Finding the shear strain between [0001] and [11-20] that gives Li2TaBiO6 (R3) the wanted band gap

Let's find, for Li2TaBiO6 (R3), the shear strain between [0001] and [11-20] at which the band gap is 1.46 eV, allowing 0.01 eV either way. The calculations are done with PBEsol in SIESTA. Before any of these calculations, the crystal structures had been relaxed with r2SCAN, which is another method. Here the choice is fixed in advance: a run is possible at 0, +1.5, +3 and +4.5 % and at no other setting.

Starting with 0 %, the result is 1.53 eV.

Look at where we started: an end of the range, and the value was already too high. Only one direction is left, so we go to +3 %, which gives 1.46 eV. So +3 % is our answer, with 1.46 eV, found in two runs.